**Crystals that contain silicon: screening by volume per atom**

Search among 10 crystals that contain silicon for one with a volume per atom of 12.35 Å³, with a tolerance of 0.50 Å³. The volume per atom of each candidate is calculated in turn, with PBEsol in the unnamed code.

For guidance, the table gives the known mean atomic mass of every candidate.

| candidate | mean atomic mass (u) |
|---|---|
| Ti2SiGeO8 (Immm) | 27.04 |
| HfNb2Si6 (C222) | 59.20 |
| Si9Ge5 (R3m) | 43.99 |
| Mg2SiSnN4 (Pc) | 31.43 |
| WSi2 (P6_222) | 80.00 |
| Si3Ge4Sn (I2_12_12_1) | 61.69 |
| HfSiO4 (Cmmm) | 45.10 |
| Si2Ge2SnC (Cm) | 55.36 |
| Cu2SiTe3 (Imm2) | 89.66 |
| TiNiSi2 (Pmn2_1) | 40.68 |

Earlier results for crystals that contain silicon show that those with a higher mean atomic mass mostly have a larger volume per atom. This guides the choice among the candidates.

First candidate: Ti2SiGeO8, with a volume per atom of 9.50 Å³.

Too low. Next is TiNiSi2, which has a higher mean atomic mass (40.68 u), giving 12.69 Å³.

Found it. This crystal meets the tolerance after two runs.